Search for the pressure at which ScNbO4 (P-4m2) reaches a set mean nearest-neighbour distance

Aim: the pressure that brings the mean nearest-neighbour distance of ScNbO4 (P-4m2) to 2.0013 Å, within 0.0004 Å. Method: rSCAN in VASP. My calculations are restricted to the settings 0, 3, 6 and 9 GPa, so I cannot evaluate any value in between.

My first calculation is at 9 GPa, with a result of 1.9987 Å.
The last run left the value too low. Given that pressure usually brings the atoms closer together, the next setting should be 6 GPa. With it I get 2.0015 Å.
That meets the target of 2.0013 Å within the tolerance, and the search ends after two runs.